### Search over biaxial strain in the (10-10) plane for the band gap of AlN (wurtzite)

The aim was a band gap of 5.48 eV for AlN (wurtzite), with a tolerance of 0.01 eV, reached by varying the biaxial strain in the (10-10) plane. All runs were done in VASP 6.6.1 at the HSE06 level. The crystal structures had been relaxed with PBEsol before these calculations. Runs were available for -1.6, -0.8, 0, +0.8 and +1.6 %, and only for these.

The first run, at 0 %, gave 5.55 eV. Since the result was too high and a single run gave no direction, a second run followed at -0.8 %. The result was 5.62 eV. A straight line through the last two runs reached the target at about +0.80 %. The nearest available setting was +0.8 %, which gave 5.48 eV. With this the target of 5.48 eV was met within the tolerance, and the search stopped.